The question was at which biaxial strain in the (0001) plane the volume per atom of AlGaIn2O6 (R3) comes to 11.49 Å³, within 0.02 Å³. I answered it by calculations with PBE in VASP. As it stands, we can compute results at -1.6, -0.8, 0, +0.8 and +1.6 % and at no other settings.

The calculation at 0 %, the first of the series, gave 11.26 Å³.

It is known that stretching a crystal usually gives it more volume. As the value was too low, the next run used +0.8 %, and the result was 11.37 Å³.

Drawing a straight line through the last two results, one arrives at about +1.67 %. The closest setting available is +1.6 %, and it gave 11.48 Å³.

As this is within the tolerance, no further runs were needed. The search took three runs in total.

The following table summarises each run in turn, from first to last.

| strain (%) | volume per atom (Å³) |
|---|---|
| 0 | 11.26 |
| 0.8 | 11.37 |
| 1.6 | 11.48 |